Our question concerns HfTi3O8 (Cm): which biaxial strain in the (100) plane yields a strain normal to the plane of 2.956 % within 0.300 %? We proceed by running PBEsol calculations in GPAW 26.7.0. Since calculations could be done at -2, -1, +1 and +2 % only, the question must be answered among these values.

The search opens with a run at +2 %, which gives −2.587 %. The value so far is too low. Since a crystal that is stretched in a plane usually gets thinner across it, the next setting to try is −1 %, which gives 1.524 %.

Fitting a straight line to the last two runs puts the target at about −2.0 %. We take −2 %, as close as we can get, and find 3.136 %. Since this is within the tolerance of the target value, the search is complete after three runs.